The question is which of 12 crystals that contain potassium has a minimum direct gap of 1.931 eV, within 0.200 eV. The minimum direct gap is calculated with TPSS in VASP 6.6.1, one candidate at a time.

Previously calculated values of the formation energy are shown below. Each row is one candidate.

| candidate | structure | formation energy (eV/atom) |
|---|---|---|
| K2PtBr6 | Fm-3m | -1.064 |
| K2PtH6 | Fm-3m | -0.351 |
| KCdF3 | cubic perovskite | -2.409 |
| K2PtI6 | Fm-3m | -0.844 |
| KYMgN2 | P-4m2 | -0.686 |
| K2Mg2SbP | P4mm | -0.644 |
| KYS2 | R-3m | -1.990 |
| KHgF3 | cubic perovskite | -1.925 |
| Rb2KAlF6 | Fm-3m | -3.179 |
| K2PtCl6 | Fm-3m | -1.226 |
| KBiS2 | R-3m | -0.849 |
| KMgF3 | cubic perovskite | -3.293 |

Candidates are chosen with one trend in mind. In earlier results for crystals that contain potassium, those with a higher formation energy mostly show a smaller minimum direct gap. For KCdF3, the first candidate, the minimum direct gap is 4.906 eV. The value is too high. The next crystal, K2PtCl6, has a higher formation energy of -1.226 eV/atom. The result is 2.065 eV. The result is within the tolerance of the target. This crystal is the answer, found after two runs.